The question is at which pressure the lattice parameter a of NbSn3S8 (P-3m1) reaches 7.3065 Å, within 0.0030 Å. I answer it with r2SCAN+D3(BJ) calculations in the unnamed code. The available runs cover 0, 0.5, 1 and 2 GPa, with nothing in between.

The first run, at 1 GPa, gives 7.2814 Å. The value so far is too low. Since pressure usually shortens the lattice parameters, I move to 0 GPa, which gives 7.3076 Å. It falls within the tolerance, which ends the search after two runs.